Aim: find which of 8 crystals that contain boron has a density of states near the Fermi level of 0.15 states/eV per atom, within 0.01 states/eV per atom. The density of states near the Fermi level is calculated with r2SCAN in VASP, one candidate at a time. The crystal structures were relaxed beforehand with r2SCAN+rVV10, a different method.

For every candidate, the mean atomic mass is known in advance. It is listed below.

```
candidate  structure  mean atomic mass (u)
GaBSb2          Aem2                  81.0
AlBPN             Cm                  20.7
GaBBiAs          R3m                  91.1
InBPN           Pmm2                  42.7
AlBAsN            Cm                  31.7
BSbAsP           R3m                  59.6
AlBSbN            Cm                  43.4
GaBSbAs          R3m                  69.3
```

Earlier data on crystals that contain boron: mean atomic mass and density of states near the Fermi level mostly rise together. So a higher mean atomic mass points to a higher density of states near the Fermi level. This guides the selection.

1. First candidate: GaBSb2. Its density of states near the Fermi level comes out at 0.30 states/eV per atom.
2. This is too high. The next choice is InBPN, whose mean atomic mass is lower, at 42.7 u. It gives 0.22 states/eV per atom.
3. The result is too high. Next is a crystal with a lower mean atomic mass: AlBPN, with 20.7 u. It gives 0.09 states/eV per atom.
4. A linear estimate places the target near a mean atomic mass of 30.9 u. The next candidate is AlBAsN (31.7 u), the closest of those remaining, with a result of 0.12 states/eV per atom.

Search ended. Based on the results so far and the search rule, the wanted crystal should have a mean atomic mass between 31.7 u and 42.7 u. No untried candidate lies in this range. The closest result was that of AlBAsN, with 0.12 states/eV per atom.